# Choosing biaxial strain in the (001) plane to set the density of GeSnSeS3 (P1)

Question: what biaxial strain in the (001) plane gives GeSnSeS3 (P1) a density of 3.627 g/cm³, within 0.009 g/cm³? The runs below use rSCAN as implemented in VASP. Runs are available at -1.5, 0, +1.5 and +3 % and at no other settings.

Starting at 0 %, I get 3.692 g/cm³. Result so far: too high. It is known that stretching a crystal usually lowers its density, which points to +1.5 %. That run gives 3.646 g/cm³. Right direction, but too short a step. I continue to +3 % and get 3.601 g/cm³. I stop here without a hit. The target, 3.627 g/cm³, falls between the results for the adjacent settings +1.5 % and +3 %, and neither result is close enough. I record +1.5 % as the closest, with 3.646 g/cm³, and a linear estimate of about +2.1 % for the point where 3.627 g/cm³ would be reached.